## Setting the lattice parameter c of Sr4ScNbSe8 (C2/m) by varying the pressure

At which pressure does the lattice parameter c of Sr4ScNbSe8 (C2/m) come to 9.822 Å, within 0.020 Å? This is determined with PET-OMAD-S in UPET. No settings other than 0, 2, 4 and 6 GPa were considered in the runs.

The first calculation, at 0 GPa, results in 10.074 Å. The result is too high, and pressure usually shortens the lattice parameters. The next setting is therefore 2 GPa, for which 9.930 Å is obtained.

The target is estimated at about 3.5 GPa by a straight line through the last two points. A run at 4 GPa, the nearest available setting, gives 9.809 Å. The target is thus met within the tolerance after three runs.